Using PBEsol in GPAW with local orbitals, the band gap was computed candidate by candidate to find, among 10 crystals of space group C2/m, one at 1.63 eV within 0.10 eV. Each candidate is listed below together with its known mean atomic mass.

```
candidate   mean atomic mass (u)
Pb6Te3Se2S                151.33
ZrGeO4                     37.98
ScInO3                     41.55
TiRuBi2O6                  66.29
ZrSi3O8                    25.29
Ti2SiGe                    49.11
VPO5                       23.13
MnSb4                     108.40
SrHfRu4Si4                 78.27
CoRuBi2O6                  67.40
```

The selection relied on a trend observed earlier for crystals of space group C2/m: where the mean atomic mass was higher, the band gap was mostly smaller. For Pb6Te3Se2S, calculated first, the band gap came out as 0.46 eV. This result was too low, so a crystal with a lower mean atomic mass was taken next: MnSb4, with 108.40 u, gave 0.00 eV. The result for MnSb4 moved away from the target, contrary to the rule of thumb, so the mean atomic mass did not determine the outcome alone. The search continued. Since the value fell short of the target, the next candidate was chosen with a lower mean atomic mass. The calculation for CoRuBi2O6 (67.40 u) yielded 0.00 eV. As the result was too low, VPO5 followed, with a lower mean atomic mass of 23.13 u. It gave 1.58 eV. The result met the target of 1.63 eV within the tolerance, and this crystal was taken as the one sought.